This part asks at which strain along [100] under uniaxial stress the uniaxial stress of Cu3SbS4 (I-42m) comes to 0.5 GPa, with a tolerance of 0.1 GPa. To answer this, calculations were run with r2SCAN in the unnamed plane-wave code. Calculations can only be carried out at the following settings: -2, -1, +1 and +2 %.

A first run is made at -2 %, and it gives -1.0 GPa. The current result is too low. From physics it is known that more stretching needs more tensile stress. Following this, the next run used +1 % and gave 0.5 GPa. This is within the tolerance of the target, so the search ends here.